Here the share of Ag replaced by Cd is varied until the calculated lattice parameter c of Ag3Sb (Pmm2) lies within 0.0200 Å of 5.2273 Å. All runs use PBE in VASP 6.6.1. Runs are possible only at the following settings: 0, 4.17, 8.33 and 16.67 %.

At 16.67 %, the starting point, the result is 5.5063 Å. With the starting setting at the edge of what is available and its result above the target, the search can only proceed in one direction. It moves to 8.33 %, where the calculation returns 5.2774 Å. The direction of the last step was right but its size was too small, so 4.17 % is tried next and gives 5.2341 Å. With this, the target of 5.2273 Å is met within the tolerance, and no further runs are needed.

The following table gathers the runs from the preceding steps, kept in the order in which they were made.

| share replaced (%) | c (Å) |
|---|---|
| 16.67 | 5.5063 |
| 8.33 | 5.2774 |
| 4.17 | 5.2341 |